For Ti2N (I4_1/amd), the question is which biaxial strain in the (001) plane gives a volume per atom of 12.56 Å³, to within 0.05 Å³. It is answered with r2SCAN calculations in the unnamed code. Runs can be performed only at -3, -1.5, 0, +1.5 and +3 %.

First run: 12.84 Å³ at +1.5 %.

So far the value is too high. It is known that stretching a crystal usually gives it more volume. Accordingly, −1.5 % is tried next and gives 12.31 Å³.

A straight line through the last two runs reaches the target at about −0.1 %. The nearest available setting is 0 %, which gives 12.58 Å³.

The result is close enough to the target, and no further runs are needed.